Screening of crystals of three elements for a given minimum direct gap

Which of 13 crystals of three elements has a minimum direct gap of 3.572 eV, within 0.100 eV? Candidates are run in turn with PBE in VASP 6.6.1. The candidates and their mean nearest-neighbour distances, as obtained in earlier calculations, are listed here.

| candidate | mean nearest-neighbour distance (Å) |
|---|---|
| YIn3N4 (C2/m) | 2.332 |
| Mg3Zn5O8 (Cm) | 1.967 |
| Ga4SbP3 (P-43m) | 2.443 |
| ZrHfSe4 (I4_1/a) | 2.624 |
| ScTaO4 (I-4m2) | 2.006 |
| Be5TeS4 (I-4m2) | 2.161 |
| Cs2PdCl4 (P4/mmm) | 2.695 |
| La3LuO6 (Cm) | 2.301 |
| NaAgS (I4/mmm) | 2.499 |
| Al2AsP (Pm) | 2.409 |
| Ti2GeO6 (C2) | 1.784 |
| Al5GaN6 (Cm) | 1.905 |
| TaBiO4 (I4_1/a) | 1.986 |

Among crystals of three elements, a larger mean nearest-neighbour distance has mostly gone with a smaller minimum direct gap in earlier results, and the search uses this to choose the next candidate.

Al2AsP is calculated first and gives 1.413 eV.

Below target. The next candidate, Al5GaN6, has a smaller mean nearest-neighbour distance of 1.905 Å and returns 3.570 eV.

That matches the target of 3.572 eV, so this crystal is the one sought. The search is complete after two runs.